Target: a band gap of 3.248 eV for Li3AgBrCl3 (I4mm), within 0.030 eV. Setting varied: thickness of a film with (100) faces. Each run is calculated with PBE in the unnamed code. Calculations can be performed at 5.2, 7.8, 10.3 and 12.9 Å only.

The search starts at 10.3 Å, where the result is 2.690 eV. This is too low, and one run does not show which way to go. A second run at 5.2 Å gives 3.237 eV. The result matches the target 3.248 eV within the tolerance, so no further runs are needed.